Target: a lattice parameter a of 5.6516 Å for ZrTiH2 (Pm), within 0.0030 Å. The setting varied is share of Zr replaced by Hf, and each run is carried out with SevenNet-l3i5 in SevenNet 0.13.0. The permitted settings are fixed at 0, 33.3, 66.7 and 100 %, and no other values can be requested.

We start at 100 %, which gives 5.6176 Å. With the first run at the limit of the range giving too low a value, the remaining settings all lie on one side of it. Of these, 66.7 % is taken next. The result is 5.6459 Å.

Since the value has moved towards the target but not reached it, 0 % is tried next, with a result of 5.6893 Å. Since 0 % and 66.7 % bracket the target, 33.3 % is tried next and gives 5.6614 Å. The workflow reports no suitable setting. The target, 5.6516 Å, falls between the results of the adjacent settings 33.3 % and 66.7 %, and neither is within the tolerance. 66.7 % is the closer, giving 5.6459 Å. A linear estimate puts the crossing at about 54 %.